Which of 9 crystals of space group I4/mmm has a Fermi velocity of 2.821 ×10⁵ m/s, within 0.080 ×10⁵ m/s? The Fermi velocity is calculated with TPSS in VASP, one candidate at a time. Structural relaxation preceded these calculations and used PBEsol.

The mean atomic mass of the candidates, known in advance, is listed below.

```
candidate,mean atomic mass (u)
TaAl2Ru,84
InCo2Ni,73
TiTaAl2,71
VAl3,33
TaAl3,65
TaSi2,79
Ti2W,93
Co2NiCu,60
Ni2Cu,60
```

Earlier results for crystals of space group I4/mmm show that those with a higher mean atomic mass mostly have a higher Fermi velocity. This guides the choice among the candidates.

Starting with TaAl2Ru, the result is 4.429 ×10⁵ m/s. This is too high, so the next candidate has a lower mean atomic mass: TaAl3, at 65 u. It gives 3.511 ×10⁵ m/s. The result is too high. A crystal with a lower mean atomic mass follows, Co2NiCu at 60 u, and gives 2.839 ×10⁵ m/s. Its result meets the target of 2.821 ×10⁵ m/s within the tolerance, and the search among the crystals ends.